**Finding the pressure that gives SiGe (P3m1) a target maximum zone-centre phonon frequency without LO shift**

At what pressure does SiGe (P3m1) reach a maximum zone-centre phonon frequency without LO shift of 473.8 cm⁻¹, within 1.0 cm⁻¹? I worked it out with PET-OMAD-S calculations in UPET 0.3.1. For this I'm restricted to runs at 0, 1, 2 and 3 GPa.

At 3 GPa the first calculation gives 494.2 cm⁻¹. With the first run placed at one end of the range of settings and its result too high, all remaining candidates lie on a single side. Among them, 2 GPa comes next, and it gives 487.5 cm⁻¹.

Fitting a straight line to the last two points puts the target near 0.0 GPa, so I ran the closest available setting, 0 GPa, and got 473.2 cm⁻¹. That meets the target within the tolerance, after three runs.

To sum up, here is each run in the sequence I carried them out:

\begin{tabular}{lr}
\hline
pressure (GPa) & max. phonon at Γ, no LO shift (cm⁻¹) \\
\hline
3 & 494.2 \\
2 & 487.5 \\
0 & 473.2 \\
\hline
\end{tabular}